We want the maximum zone-centre phonon frequency without LO shift of ScRu (CsCl type) to be 255 cm⁻¹, within 1 cm⁻¹. The question is which pressure gives this. Calculations with TPSS in VASP answer it. Only the following settings can be computed: 0, 4, 8, 12 and 16 GPa.

At 4 GPa, the first calculation gives 234 cm⁻¹. Too low. With one point we cannot tell which way to move. So we try 8 GPa. The result is 242 cm⁻¹. Draw a straight line through the last two results. It meets the target near 14.5 GPa. We run at 16 GPa, the closest setting. The result is 258 cm⁻¹. The target lies between the results at 8 GPa and 16 GPa. So the next run is at 12 GPa, between the two. It gives 251 cm⁻¹. Compare the neighbouring settings 12 GPa and 16 GPa. One result lies above 255 cm⁻¹ and one below. Neither is within the tolerance, so no setting fits. The nearer result belongs to 16 GPa: 258 cm⁻¹. A straight line between them meets the target at about 14.3 GPa.